# Adjustment of the volume per atom of WMoSe3S (Cm) by variation of the biaxial strain in the (100) plane

The question is at which biaxial strain in the (100) plane the volume per atom of WMoSe3S (Cm) reaches 19.33 Å³, within 0.03 Å³. It is answered by PET-OMat-S+D3(BJ) calculations in UPET 0.3.1. Runs may be carried out at -2.4, -1.6, -0.8 and 0 %, and at no other settings.

A starting run at -1.6 % yields 18.86 Å³.

It is known that stretching a crystal usually gives it more volume. With the current value too low, the search was therefore moved to 0 %, which gave 19.31 Å³. With this, the target of 19.33 Å³ is met within the tolerance, and the search is ended.